The question here is which share of Sc replaced by Hf gives Sc2AlGa (Cmmm) a lattice parameter b of 8.22 Å, within 0.01 Å. We calculate the lattice parameter b with PBE, using GPAW. We can only run the calculations at 0, 25, 50, 75 and 100 %.

The first run, at 75 %, gives 8.19 Å. The result falls short of the target. To find the direction, we need a second run, and at 100 % it gives 8.24 Å. The search ends here without a setting that works. Between 75 % and 100 % the result crosses 8.22 Å, but both values fall outside the tolerance. Of the two, 100 % comes closest with 8.24 Å. A straight line between them hits the target at roughly 90 %.